# Selecting among crystals that contain nickel by maximum atomic spin moment

Out of 8 crystals that contain nickel, one with a maximum atomic spin moment of 3.512 μB is wanted, within 0.070 μB. The maximum atomic spin moment of each candidate is calculated separately, with PBEsol+SOC in VASP 6.6.1. Structural relaxation was done in advance with PBEsol, and these calculations start from the relaxed structures.

The table below lists the density of states near the Fermi level of every candidate, taken from earlier calculations.

| candidate | DOS within 0.2 eV of the Fermi level (states/eV per atom) |
|---|---|
| Co2NiAg (P4/mmm) | 1.4 |
| Fe3Ni (C2/m) | 1.2 |
| FeNi (P4/mmm) | 0.6 |
| CoNi (P4/mmm) | 1.1 |
| FeNiAs (P-62m) | 0.8 |
| FeNi3 (Cu3Au type) | 0.8 |
| MnAlNiRh (Pmmm) | 0.4 |
| MnZnNiRh (Pmmm) | 0.5 |

In earlier results for crystals that contain nickel, the density of states near the Fermi level and the maximum atomic spin moment mostly move in opposite directions, so that a higher density of states near the Fermi level tends to mean a smaller maximum atomic spin moment. The candidates are picked with this in mind.

A first calculation for Co2NiAg gives a maximum atomic spin moment of 1.722 μB. The result is below the target. We therefore move to a crystal with a lower density of states near the Fermi level, namely MnZnNiRh (0.5 states/eV per atom), which gives 3.393 μB. From the last two results, a straight line reaches the target at a density of states near the Fermi level of roughly 0.4 states/eV per atom. The remaining candidate closest to this is MnAlNiRh, at 0.4 states/eV per atom, and it gives 3.474 μB. This is the crystal the search was looking for.